## Setting the static permittivity of SrCeO3 (P3m1) by varying the biaxial strain in the (0001) plane

At which biaxial strain in the (0001) plane does the static permittivity of SrCeO3 (P3m1) reach 38, within 1? Calculations with PBE in VASP answer this. Runs can only be done at 0, +0.8, +1.6 and +2.4 %. Nothing in between is available.

The search begins at 0 %, with a result of 28. Run 1 was at an end of the available range. The value was too low. The search continues on the one remaining side. Setting +0.8 % gives 30.

The target is still ahead in the same direction. At +1.6 %, the result is 34. Joining the last two results by a straight line gives about +2.40 % for the target. At +2.4 %, the nearest setting, the result is 38. This lies within the tolerance, and the search ends.

Each run described in this section is given in the table, ordered by when it was made.

```
strain (%)  static relative permittivity
0                                     28
0.8                                   30
1.6                                   34
2.4                                   38
```